Matching a set band gap among crystals that contain silicon

Using rSCAN in GPAW, candidates from 10 crystals that contain silicon are calculated one after another until one has a band gap of 0.626 eV, within 0.100 eV. Earlier calculations give the following mean nearest-neighbour distance for the candidates.

| candidate | structure | mean nearest-neighbour distance (Å) |
|---|---|---|
| SiGe2 | P3m1 | 2.41 |
| SiGe | wurtzite | 2.40 |
| SiC | wurtzite | 1.88 |
| YInSi2O7 | C2 | 1.73 |
| SiSn | Fmmm | 2.52 |
| Si2Ge | P-3m1 | 2.37 |
| Si7C | P-43m | 2.13 |
| VSi2 | I4/mmm | 2.55 |
| Cd4SiSnO8 | F-43m | 1.94 |
| SiGe | Pmma | 2.39 |

Earlier results show a pattern for crystals that contain silicon. Those with a larger mean nearest-neighbour distance mostly have a smaller band gap, which guides the next pick.

For Si2Ge, the first candidate, the result is 0.754 eV. That is too high, so a crystal with a larger mean nearest-neighbour distance is next: SiGe (wurtzite), at 2.40 Å. It gives 0.664 eV. That matches the target of 0.626 eV, so this is the crystal sought. The search ends after two runs.